### Finding a target effective electron mass among crystals that contain germanium

We look for an effective electron mass of 0.40 mₑ, within 0.02 mₑ, among 11 crystals that contain germanium. Each candidate is calculated separately. The method is PBEsol, the program VASP. The band gap of every candidate is known from earlier calculations. Here they are.

| candidate | structure | band gap (eV) |
|---|---|---|
| Hf2SiGeO8 | C2/m | 1.59 |
| MgGa2GeN4 | Pmm2 | 0.93 |
| SrGe6N8 | Imm2 | 2.89 |
| GeCO4 | Cc | 4.25 |
| SiGePbN4 | Pm | 0.48 |
| Mg2Ge2SbAs2P | C2 | 0.65 |
| ZnCdGePbO6 | R3 | 0.53 |
| Zr3Si6Ge3N16 | P1 | 2.79 |
| SiGeSn2N4 | Cm | 0.63 |
| KGeAsO | R3m | 0.54 |
| Ag2GePbSe4 | I-4 | 0.40 |

We choose the next candidate with a rule from earlier results. For crystals that contain germanium, the effective electron mass is mostly larger when the band gap is larger.

We begin with MgGa2GeN4 and obtain 0.18 mₑ.

Too low. We need a larger band gap, so we take Hf2SiGeO8 (1.59 eV). It gives 0.40 mₑ.

This crystal meets the target of 0.40 mₑ. The search ends after two runs.